**Setting the mean nearest-neighbour distance of TiWGe (P-62m) through the pressure**

The mean nearest-neighbour distance of TiWGe (P-62m) is to be brought to 2.577 Å, within 0.002 Å. The required pressure is found by runs with PBEsol, done in GPAW 26.7.0. Calculations can be carried out at 0, 3, 6 and 12 GPa, and at no other settings.

The search is started at 0 GPa. The result is 2.587 Å. 6 GPa is chosen next. The reason is that the current value is too high and pressure usually brings the atoms closer together. The run at 6 GPa gives 2.565 Å.

By a linear estimate, about 2.7 GPa is needed. This is rounded to 3 GPa. There, 2.576 Å is obtained. With this, the tolerance is met after three runs. No further runs are made.